This report follows a search among 12 crystals with the rock-salt structure. The target is a minimum direct gap of 1.87 eV within 0.20 eV, and we calculate each candidate with PBEsol in VASP.

For each candidate, the formation energy is already known from earlier calculations:

| candidate | formation energy (eV/atom) |
|---|---|
| SrS | −2.1903 |
| GaN | −0.1898 |
| CsBr | −1.9021 |
| MgTe | −0.8236 |
| NaI | −1.4146 |
| LiF | −2.9775 |
| KF | −2.7256 |
| SrSe | −2.0711 |
| TlBr | −0.8893 |
| MgO | −2.8249 |
| CsI | −1.6994 |
| PbSe | −0.5406 |

Among crystals with the rock-salt structure, a higher formation energy mostly goes with a smaller minimum direct gap, according to earlier results. The search uses this to pick candidates.

We start with PbSe, which gives 0.17 eV.

Too low. We therefore turn to TlBr, whose formation energy is lower at −0.8893 eV/atom, and obtain 1.84 eV.

This crystal meets the criterion, and the search closes.